My goal was to find, among 12 crystals of space group P6_3/mmc, one whose mean nearest-neighbour distance comes to 2.008 Å within 0.030 Å. I ran MACE-MPA-0 calculations in MACE 0.3.16 for one candidate at a time. These are the candidates, each with its known mean atomic mass:

| candidate | mean atomic mass (u) |
|---|---|
| CaAuAs | 104.0 |
| ZrNi2Sb | 82.6 |
| TaSn | 149.8 |
| YAuO2 | 79.5 |
| Re2Si | 133.5 |
| PdSb | 114.1 |
| ScAlO3 | 24.0 |
| NbMnC2 | 43.0 |
| HfP | 104.7 |
| V2InC | 57.2 |
| Zr2CrN | 62.1 |
| V2AlC | 35.2 |

I chose with one rule in mind: for crystals of space group P6_3/mmc, earlier results show the mean atomic mass and the mean nearest-neighbour distance mostly rise together, so a higher mean atomic mass points to a larger mean nearest-neighbour distance. First up was ZrNi2Sb, at 2.603 Å. The result exceeded the target, and a candidate with a lower mean atomic mass was chosen, ScAlO3 at 24.0 u. This gave 2.015 Å. So this is the crystal I was looking for, and I stopped after two runs.